At what share of Si replaced by Sn does the maximum zone-centre vibration frequency of Si3Ge3N8 (P-6) come to 842.21 cm⁻¹, within 7.00 cm⁻¹? To find out, we ran PBEsol calculations in the unnamed plane-wave code at several settings. The settings open to us are 0, 33.3, 66.7 and 100 %, and no runs are possible in between.

At 66.7 %, the first calculation yields 898.44 cm⁻¹. This is too high, and a single run does not tell us which way to go, so a second run is made at 33.3 %. It gives 974.72 cm⁻¹. Fitting a straight line through the two most recent results gives about 91 %, and the nearest setting, 100 %, yields 843.01 cm⁻¹. That is close enough to the target of 842.21 cm⁻¹, and no further runs are needed.

Below, each run mentioned in the text appears once, in the same order as it was made.

```
share replaced (%),max. vibration at Γ (cm⁻¹)
66.7,898.44
33.3,974.72
100,843.01
```